### A target band gap among crystals that contain sodium

The aim is to find which of 11 crystals that contain sodium has a band gap of 1.35 eV, within 0.20 eV. The band gap is calculated for one candidate at a time with r2SCAN+D3(BJ) in VASP 6.6.1.

The table below lists the formation energy of every candidate, taken from earlier calculations.

\begin{tabular}{lr}
\hline
candidate & formation energy (eV/atom) \\
\hline
Na2CdCl2F2 (P4/mmm) & -2.1305 \\
NaAg2PS4 (I-42m) & -0.5782 \\
NaSbP2Se6 (C2) & -0.4041 \\
NaGaS2 (P-6m2) & -0.3417 \\
Na2Ga2TeSe3 (P3m1) & -0.2482 \\
Na2La2SbCl5 (I4/mmm) & -2.0179 \\
NaGe2 (CdI2 type) & -0.0696 \\
K3NaTeSeO6 (P3) & -1.6798 \\
Na2La2BiCl5 (I4/mmm) & -1.9655 \\
NaGaTeSe (P6\_3mc) & -0.2141 \\
NaGaSeS (R3m) & -0.9660 \\
\hline
\end{tabular}

The next candidate was chosen using a trend from earlier results for crystals that contain sodium: a higher formation energy mostly goes with a smaller band gap.

The first calculation, for NaAg2PS4, gives 2.12 eV. Since the value is too high, the next candidate is NaGaTeSe, with a higher formation energy of -0.2141 eV/atom. Its result is 0.00 eV. From a straight line through the last two results, the target should lie at a formation energy of about -0.4460 eV/atom. NaSbP2Se6, at -0.4041 eV/atom, is the nearest of those left and gives 1.43 eV. The search stopped here, since this crystal gives the required value within the tolerance.